This search goes through 9 films that contain cadmium looking for a surface energy of 0.76 J/m² within 0.02 J/m². The surface energy of each candidate comes from a separate r2SCAN calculation in VASP. From earlier calculations, the mean nearest-neighbour distance of every candidate is already known:

| candidate | crystal structure | film | mean nearest-neighbour distance (Å) |
|---|---|---|---|
| BaCd2P2(10-11) | P-3m1 | 6.9 Å | 2.7251 |
| CdS(110) | zinc blende | 6.2 Å | 2.4899 |
| ZnCdO2(11-20) | P3m1 | 5.1 Å | 1.9631 |
| ZnCdHgTe3(010) | Imm2 | 9.0 Å | 2.7057 |
| CdF2(111) | fluorite | 9.3 Å | 2.3407 |
| CdGeAs2(110) | I-42d | 6.3 Å | 2.4544 |
| CdP2(010) | Pna2_1 | 5.5 Å | 2.3213 |
| CdGeP2(110) | I-42d | 8.1 Å | 2.3519 |
| CdHgSeS(11-20) | R3m | 6.5 Å | 2.5342 |

The search draws on a trend seen in earlier results for films that contain cadmium: a larger mean nearest-neighbour distance mostly comes with a lower surface energy. We start with CdF2(111), which gives 0.48 J/m². Since we fell short, the next choice is ZnCdO2(11-20), with a smaller mean nearest-neighbour distance of 1.9631 Å. Its result is 0.91 J/m². We need to come down, so we try CdP2(010), whose mean nearest-neighbour distance of 2.3213 Å is larger. The calculation gives 0.75 J/m². That matches 0.76 J/m² within the tolerance, so this crystal is the one, found after three runs.